## Picking a crystal by its band gap: a look at crystals that contain gallium

Among 15 crystals that contain gallium, we calculate the band gap of one candidate at a time with HSE06 in VASP 6.6.1, looking for one within 0.20 eV of 2.98 eV. Before these calculations, the structures had been relaxed with PBE. The table below gives the mean atomic mass, which is known for all candidates:

```
candidate,mean atomic mass (u)
Sc2GaInN4 (P2/m),41.3
Ga3Sb2As (P3m1),87.9
AlGa2Sb2P (P3m1),73.5
GaIn3O6 (R3),51.0
Al3Ga2As5 (I-4m2),59.5
ScAl2GaN4 (P3m1),28.1
ScGaO3 (R3c),32.5
YSc6GaN8 (Pmm2),33.8
AlGaInN3 (P3m1),42.3
LaGaO3 (Imma),51.3
Al2Ga2AsP3 (Amm2),45.2
GaInSb2 (P3m1),107.0
Al2Ga2InAs5 (Cm),68.3
Al2Ga3Sb2As3 (R3m),73.1
LaGaSe3 (R3c),89.1
```

For crystals that contain gallium, earlier results show that mean atomic mass and band gap tend to move in opposite directions: a higher mean atomic mass mostly means a smaller band gap. We use this to pick the next candidate.

GaInSb2 goes first, and its band gap comes out at 0.00 eV. That falls short of the target, which points to a lower mean atomic mass. The choice is Al2Ga2InAs5, with a mean atomic mass of 68.3 u, and it comes out at 1.33 eV. The result is below the target, so we turn to a crystal with a lower mean atomic mass, namely Al2Ga2AsP3 (45.2 u), which gives 2.09 eV. That is too low, so the next pick has a lower mean atomic mass: ScGaO3, at 32.5 u. It gives 5.25 eV. On a straight line through the last two results, the target falls at a mean atomic mass of about 41.6 u. So we try Sc2GaInN4, the closest one left at 41.3 u, and get 2.85 eV. That settles it: this crystal is the one we were after.